# Finding the share of As replaced by P that gives Ga2In2Sb3As (Cm) a chosen lattice parameter b

For Ga2In2Sb3As (Cm), the lattice parameter b should reach 4.3469 Å, within 0.0020 Å. The share of As replaced by P needed is found with PET-MAD-S 1.6+D3(BJ) in UPET. Calculations are available only at 0, 33.3, 66.7 and 100 %.

The first run, at 0 %, gives 4.3730 Å. At the first setting, which lies at one end of those available, the value is too high. It follows that the next candidate is 33.3 %. This run gives 4.3608 Å. A straight line through the last two runs reaches the target at about 71 %. The nearest available setting, 66.7 %, gives 4.3481 Å. That is close enough to 4.3469 Å. The search needed three runs in all.